**Finding the pressure that gives Rb4CuPBr3 (P-6m2) a chosen volume per atom**

At which pressure does the volume per atom of Rb4CuPBr3 (P-6m2) reach 40.903 Å³, to within 0.300 Å³? Calculations with MACE-MPA-0 in MACE 0.3.16 are used to find out. A run may be requested at 0, 0.5, 1 and 2 GPa, but not at any other setting.

Starting at 0 GPa, we obtain 42.388 Å³.

The value so far is too high. Since pressure lowers the volume per atom, the next setting to try is 1 GPa, which gives 39.679 Å³.

Drawing a straight line through the last two results, we expect the target at about 0.55 GPa. The nearest setting we can use is 0.5 GPa. It gives 40.965 Å³.

The result falls within the tolerance, so no further runs are needed. In all, three runs were made.